**Finding the biaxial strain in the (100) plane at which Si4Ge3Sn3 (Imm2) reaches a target volume per atom**

For Si4Ge3Sn3 (Imm2), the biaxial strain in the (100) plane giving a volume per atom of 26.251 Å³ within 0.070 Å³ is located with PBE calculations in VASP 6.6.1. Computations were restricted to 0, +1.2, +2.4 and +3.6 %.

The calculation at 0 % comes first and gives 25.784 Å³. +2.4 % is chosen next because the value is too low and stretching a crystal usually gives it more volume. It gives 26.649 Å³.

From a straight line through the last two results, the target lies at about +1.3 %. We run at +1.2 %, the nearest setting available, and obtain 26.242 Å³. The target of 26.251 Å³ is thus met within tolerance, after three runs.